It was to be determined which of 9 crystals that contain zinc has a formation energy of -1.348 eV/atom within 0.050 eV/atom. Candidates were calculated one after the other using Quantum ESPRESSO at the PBEsol level. Known values of the mean atomic mass for the candidates are listed as follows.

```
candidate            mean atomic mass (u)
Mg3ZnO4 (P-43m)                      25.3
Zn3CdO4 (R3m)                        46.6
ZnNiPt2 (P4/mmm)                    128.6
Mg2Zn4Te3Se3 (P3m1)                  77.5
ZnCd3Te4 (P-43m)                    114.1
ZnCr2Se4 (spinel)                    69.3
ZnFe5O8 (F-43m)                      33.8
Zn3Hg2Se3S2 (R3m)                    89.8
Na2ZnSnO4 (P1)                       36.8
```

Among crystals that contain zinc, a higher mean atomic mass has mostly been found together with a higher formation energy in earlier results. The choice of the next candidate is guided by this.

The calculations began with Mg2Zn4Te3Se3, whose formation energy came out as -0.647 eV/atom. A result above the target was obtained, so Na2ZnSnO4 was selected, having a lower mean atomic mass of 36.8 u. The calculation gave -1.669 eV/atom. A linear estimate from the last two results placed the target at a mean atomic mass of about 49.6 u. The nearest candidate left was Zn3CdO4 (46.6 u), which gave -1.316 eV/atom. This crystal meets the tolerance and is recorded as the result of the search, which required three runs.